Solution: choosing one of the crystals of four elements by its transverse speed of sound

Here I look among 15 crystals of four elements for one with a transverse speed of sound of 2.51 km/s within 0.06 km/s, calculating each candidate in turn with SevenNet-0 in SevenNet. Earlier calculations give the volume per atom of each candidate, as listed below.

| candidate | volume per atom (Å³) |
|---|---|
| Y2ScBiO6 (R3) | 14.70 |
| ZrHfTi4N6 (C2/m) | 10.40 |
| ZnAl3FeNi3 (P4mm) | 11.96 |
| Li2NbVO6 (R-3) | 10.30 |
| Zr3Co3Si2Ge (P-62m) | 15.19 |
| Ga6SbAsP4 (Cm) | 22.42 |
| CoNi2PtSi4 (Pm) | 12.84 |
| La2YAlO6 (R-3) | 13.42 |
| LaTiAl2O6 (P4/mmm) | 10.24 |
| YSc2In2N5 (Imm2) | 12.82 |
| LaFe2BiO6 (R3) | 12.72 |
| CdPbTeSe (R3m) | 29.08 |
| Ta2WCN2 (P3m1) | 10.97 |
| AlGaFe2F10 (C2/m) | 12.81 |
| Sr2NbSnO6 (P4/mmm) | 13.95 |

Among crystals of four elements, a larger volume per atom has mostly gone with a lower transverse speed of sound in earlier results, and this guides my choice.

1. First I calculate AlGaFe2F10: 3.14 km/s.
2. Too high. I move to a larger volume per atom and choose Zr3Co3Si2Ge (15.19 Å³), which gives 2.77 km/s.
3. The result is above the target. Next I try Ga6SbAsP4, whose volume per atom is larger (22.42 Å³), and obtain 2.47 km/s.

This is the crystal I was looking for, found after three runs.